### Effect of biaxial strain in the (001) plane on the volume per atom of ZrHf2V (Imm2)

The biaxial strain in the (001) plane at which ZrHf2V (Imm2) attains a volume per atom of 20.47 Å³, within 0.02 Å³, is sought through calculations with PET-OMat-S in UPET 0.3.1. The computed data cover only the settings -1, -0.5, 0, +0.5 and +1 %.

Initially, at 0 %, the value is 20.56 Å³. It is known that stretching a crystal usually gives it more volume. As the value obtained so far is too high, −1 % is chosen next and yields 20.38 Å³. A linear estimate places the target at about −0.50 %. The run at the nearest setting, −0.5 %, yields 20.47 Å³. As this lies within the tolerance, no further runs are needed. The search took three runs.

The runs are tabulated below in order of execution.

| strain (%) | volume per atom (Å³) |
|---|---|
| 0 | 20.56 |
| −1 | 20.38 |
| −0.5 | 20.47 |